**Dependence of the elastic constant C33 of SiC (wurtzite) on biaxial strain in the (0001) plane**

A target elastic constant C33 of 515.5 GPa for SiC (wurtzite), within 5.0 GPa, is approached by varying the biaxial strain in the (0001) plane, with each run computed using PBEsol in Quantum ESPRESSO 7.5. The accessible settings were limited to -1.5, 0, +1.5 and +3 %, and no intermediate values were considered.

A value of 546.8 GPa results from the initial calculation at 0 %.
Since the value is too high and its dependence on the setting is not yet known, a run at -1.5 % is added, giving 579.4 GPa.
The target is estimated at roughly +1.4 % by a straight line through the last two points. The calculation is performed at the nearest available setting, +1.5 %, giving 517.4 GPa.
With this value, the target of 515.5 GPa is reached within the tolerance after three runs, and the search was stopped.